### SnPbTeSe (P4/mmm): change in volume per atom against pressure

The task is to find the pressure for which the change in volume per atom of SnPbTeSe (P4/mmm) equals −4.86 %, allowing 0.20 %. Runs are done with LDA in VASP. Only 1, 2, 3 and 4 GPa can be run, and nothing else is available.

First run at 1 GPa: −1.80 %.

An end setting was used first and its value is too high. Only one side is left to search, and 2 GPa comes next, with −3.45 %.

From a linear estimate the target lies at about 2.9 GPa. The run at 3 GPa, as near as is available, gives −4.96 %.

That meets the target of −4.86 % within tolerance. No further runs needed.

The runs, tabulated in the order they were performed:

| pressure (GPa) | change in volume (%) |
|---|---|
| 1 | −1.80 |
| 2 | −3.45 |
| 3 | −4.96 |